The question for ZnS (zinc blende) is at which biaxial strain in the (001) plane its band gap reaches 1.999 eV, within 0.009 eV. We answer it with PBEsol calculations in VASP. We can run the calculation at -1, 0, +1 and +2 %, but not at settings between these values.

Our first calculation was done at 0 %. It gives 2.087 eV. That is too high, and one run does not tell us which way to go, so we made a second run at +2 %. It gives 1.922 eV. A linear estimate from the two most recent runs gives about +1.1 %. The nearest available setting is +1 %, which yields 2.002 eV. That meets the target of 1.999 eV within the tolerance, which ends the search after three runs.